Finding a crystal with a chosen minimum direct gap among crystals of space group P2_1/c

Among 10 crystals of space group P2_1/c, we want the one that reaches a minimum direct gap of 4.47 eV, within 0.10 eV. We compute the minimum direct gap with r2SCAN in GPAW, one crystal after another.

We start with what we have, the mean atomic mass of every candidate:

| candidate | mean atomic mass (u) |
|---|---|
| NaHSeO4 | 23.9 |
| Na2Zn2O3 | 32.1 |
| K6Si2O7 | 26.9 |
| LuScAl2O6 | 37.0 |
| ScOF | 26.7 |
| Na3YCl6 | 37.1 |
| K2GeBr6 | 70.0 |
| Sn2O3 | 57.1 |
| Pb2O3 | 92.5 |
| Ge2O3 | 38.7 |

We lean on a trend from earlier results. In crystals of space group P2_1/c, the ones with a higher mean atomic mass mostly show a smaller minimum direct gap, and that tells us where to look. We begin with K6Si2O7 and get 4.27 eV. That is too low, so we pick a crystal with a lower mean atomic mass: NaHSeO4, at 23.9 u, which gives 4.48 eV. Here we find it: this is the crystal we are after.